Calculations with HSE06@PBE in GPAW are used to establish the thickness of a film with (10-10) faces that gives CdTe (wurtzite) an ionisation energy of 5.719 eV, to within 0.005 eV. All crystal structures had first been relaxed with PBE before the values were calculated. Runs are limited to the following settings: 4, 8.1, 12.1 and 16.2 Å.

A first calculation is made at 12.1 Å, with the result 5.734 eV. This is too high. Since one run does not show which direction to take, a second run is made at 8.1 Å, giving 5.768 eV. Since the last step increased the distance to the target, the search is turned to 16.2 Å, where 5.716 eV is obtained. The target of 5.719 eV is thus reached within the tolerance, and the search ends here.